**A crystal with a set transverse speed of sound among crystals of space group Fm-3m**

Goal: among 9 crystals of space group Fm-3m, one with a transverse speed of sound of 3.723 km/s, within 0.090 km/s. Candidates run one by one with MACE-MPA-0 in MACE.

Mean atomic mass is known for all candidates and listed here:

```
candidate  mean atomic mass (u)
Cs2SnCl6                  66.36
LiPb2IO6                  64.42
SrRu2PbO6                 59.30
BaCaTa2O6                 63.53
Fe3Co                     56.62
Li6ZnCl8                  26.04
BaSrPb2O6                 73.53
K2NbRuO6                  36.82
AlFe6SnC2                 50.48
```

The choice is guided by earlier results for crystals of space group Fm-3m: where the mean atomic mass is higher, the transverse speed of sound is mostly lower. Run 1 is K2NbRuO6, with transverse speed of sound at 4.144 km/s. The result is too high, so AlFe6SnC2 follows, its mean atomic mass higher at 50.48 u. Result 3.807 km/s. This crystal lies within tolerance of the target, and the search is complete.